This section searches 9 films that contain indium for a surface energy of 1.166 J/m² within 0.040 J/m². Each candidate is calculated in turn with SevenNet-0 in SevenNet.

Previous calculations already determine the mean nearest-neighbour distance for every candidate, which the table summarises.

```
candidate         crystal structure   film  mean nearest-neighbour distance (Å)
In2AsN(11-20)                   R3m  7.7 Å                                 2.28
NaInF4(11-20)                  R-3m  3.9 Å                                 2.11
GaInSbAs(11-20)                 R3m  6.5 Å                                 2.56
GaIn4As5(100)                  Imm2  6.5 Å                                 2.59
AlIn2Cu3O6(100)                C2/m  7.0 Å                                 1.87
Al2InBSb4(11-20)                R3m  8.4 Å                                 2.53
AlInCu2O4(010)                 C2/m  6.1 Å                                 1.87
AlInO3(010)                      Cc  6.1 Å                                 1.80
Al2In2S5O(100)                   C2  4.5 Å                                 2.27
```

Earlier results for films that contain indium show that those with a larger mean nearest-neighbour distance mostly have a lower surface energy. This guides the choice of candidates. We begin with GaInSbAs(11-20), which gives 0.390 J/m². The value falls short of the target, so we move to NaInF4(11-20), whose mean nearest-neighbour distance of 2.11 Å is smaller. It gives 0.211 J/m². With NaInF4(11-20), the search moves away from the target instead of toward it, so the mean nearest-neighbour distance is not the only factor. Since the result is too low, the next candidate has a smaller mean nearest-neighbour distance. We choose AlInO3(010) (1.80 Å) and obtain 1.140 J/m². This crystal meets the target of 1.166 J/m², and the search stops.